At which strain along [010] under uniaxial stress does the volume per atom of Y2TaNbO8 (P2) reach 12.797 Å³, within 0.020 Å³? We answer this with SevenNet-0 calculations in SevenNet. You can only run the calculation at the following settings: -3, -1.5, 0, +1.5 and +3 %.

The first run, at 0 %, gives 12.691 Å³.

At this point the result is too low, and stretching a crystal usually gives it more volume. The search therefore continues with +1.5 %, which yields 12.802 Å³. We are within the tolerance now, so the search stops here after two runs.